Our target is a volume per atom of 23.995 Å³ for Si2GeSn (Pmm2), with a tolerance of 0.040 Å³. The setting we vary is the biaxial strain in the (001) plane, and each run uses PBE in ABINIT. Only the settings -2.4, -1.6, -0.8 and 0 % can be used for runs.

A first run at 0 % yields 24.725 Å³. So far the result is too high, and stretching a crystal usually gives it more volume. The search therefore moves to -0.8 %, on the side that corrects this, and obtains 24.479 Å³.

The linear estimate from the last two runs is about -2.37 %, so the next run is at -2.4 %, the nearest available setting. It gives 23.987 Å³. This meets the target within the tolerance, and the search is complete after three runs.

The following table gives each run from the steps above, in the order in which they were made.

| strain (%) | volume per atom (Å³) |
|---|---|
| 0 | 24.725 |
| -0.8 | 24.479 |
| -2.4 | 23.987 |